This search looks for the pressure that brings the minimum optical phonon frequency of Ga3AlAs4 (Amm2) to 47 cm⁻¹, with a tolerance of 1 cm⁻¹, using PBE calculations run in VASP. The available settings for this search are 0, 2, 4, 6 and 8 GPa, so the answer has to be taken from these alone.

We begin at 0 GPa, which yields 59 cm⁻¹.

With the first run at the extreme setting and its value too high, there is no room to move outward. The search proceeds with 4 GPa and obtains 55 cm⁻¹.

That moved in the right direction, though not far enough. Continuing to 6 GPa gives 53 cm⁻¹.

The last step went the right way but not far enough, so the next run is at 8 GPa, further on. It gives 47 cm⁻¹.

This lies within the tolerance, which completes the search.

The table below lists all runs described above, in the order in which they were made.

```
pressure (GPa)  min. optical phonon at Γ (cm⁻¹)
0                                            59
4                                            55
6                                            53
8                                            47
```